**Which pressure brings the lattice parameter b of Al2SiO5 (P-1) to a set value?**

Which pressure gives Al2SiO5 (P-1) a lattice parameter b of 7.1240 Å, to within 0.0030 Å? Runs with PBEsol in VASP settle the question. You can run the calculation only at 0, 1.5, 3 and 4.5 GPa.

Run one uses 0 GPa and returns 7.1426 Å. The current value is too high. From physics we know that pressure usually shortens the lattice parameters, so 1.5 GPa is the sensible next choice. It yields 7.1223 Å. The value is within the tolerance, and the search ends after two runs.